The task is to find, among 11 crystals of two elements, a crystal whose minimum direct gap is 2.307 eV, allowing a deviation of 0.200 eV. We calculate the candidates one after another with PBEsol+D3 in GPAW. These calculations start from crystal structures that had been relaxed with PBEsol. For every candidate the mean atomic mass is already known, as listed in the following table.

| candidate | structure | mean atomic mass (u) |
|---|---|---|
| BP | zinc blende | 20.89 |
| BN | wurtzite | 12.41 |
| ZnS | zinc blende | 48.72 |
| SiC | zinc blende | 20.05 |
| SbO2 | C2/c | 51.25 |
| AlN | wurtzite | 20.49 |
| CO2 | P4_12_12 | 14.67 |
| HgP2 | P4_32_12 | 87.51 |
| In2Te3 | I4_1md | 122.49 |
| Ga2O3 | Cmcm | 37.49 |
| GaN | wurtzite | 41.87 |

Among crystals of two elements, a higher mean atomic mass has mostly gone together with a smaller minimum direct gap in earlier results. This helps us decide which candidate to try next.

1. The first candidate is CO2, with a calculated minimum direct gap of 6.799 eV.
2. Because this is too high, the next run is for HgP2, a crystal with a higher mean atomic mass (87.51 u). It yields 1.209 eV.
3. Because this is too low, the next run is for SbO2, a crystal with a lower mean atomic mass (51.25 u). It yields 2.197 eV.

Its value matches the target of 2.307 eV within the tolerance, so this crystal is the one we sought.